This section describes a search among 11 crystals of four elements for an effective electron mass of 0.111 mₑ, allowing 0.020 mₑ. Candidates are calculated one at a time with HSE06 in the unnamed plane-wave code. The following table gives the band gap for each candidate. All values come from earlier calculations.

```json
[
  {"candidate": "Ba2TaGaO6 (Fm-3m)", "band gap (eV)": 5.58},
  {"candidate": "Sc2Ga2InN5 (C2/m)", "band gap (eV)": 3.16},
  {"candidate": "Ca2GaAgSe4 (I-42m)", "band gap (eV)": 2.30},
  {"candidate": "LaLu3Al4O12 (Im-3m)", "band gap (eV)": 4.72},
  {"candidate": "Al5Ga3As4P4 (Cm)", "band gap (eV)": 1.09},
  {"candidate": "MgGaInTe4 (I-4)", "band gap (eV)": 2.14},
  {"candidate": "Cu2HgSiSe4 (I-42m)", "band gap (eV)": 1.01},
  {"candidate": "Sc2TaN3O (Immm)", "band gap (eV)": 1.02},
  {"candidate": "MgSnAsP (R3m)", "band gap (eV)": 0.44},
  {"candidate": "Sr2ScBiO6 (R-3)", "band gap (eV)": 3.95},
  {"candidate": "CuCSN (R3m)", "band gap (eV)": 3.53}
]
```

For crystals of four elements, earlier results indicate that the effective electron mass is mostly larger where the band gap is larger. The choice of candidates follows this trend.

Our first calculation is for Sc2TaN3O, and the result is 0.249 mₑ. This is too high, so the next candidate should have a smaller band gap. We take MgSnAsP, with a band gap of 0.44 eV, and obtain 0.066 mₑ. Drawing a straight line through the last two results, we expect the target near a band gap of 0.58 eV. The closest remaining candidate is Cu2HgSiSe4 (1.01 eV), which yields 0.113 mₑ. This is close enough to the target of 0.111 mₑ, so this is the crystal we set out to find.